**Locating the biaxial strain in the (0001) plane at which LiC6 (P6/mmm) attains a prescribed density**

The question here is at which biaxial strain in the (0001) plane the density of LiC6 (P6/mmm) reaches 2.30 g/cm³, within 0.01 g/cm³, and calculations with PBEsol in GPAW 26.7.0 are used to answer it. The search is confined to the settings -3, -1.5, 0, +1.5 and +3 %, since these are the only ones at which a run can be made.

The first run, at 0 %, gives 2.23 g/cm³. It is known that stretching a crystal usually lowers its density. With the current value too low, this fixes the side on which the search must continue, and the run with -3 % returned 2.36 g/cm³. A straight line through the last two runs reaches the target at about -1.6 %. The nearest available setting is -1.5 %, which gives 2.30 g/cm³. With this value inside the tolerance, the search comes to an end.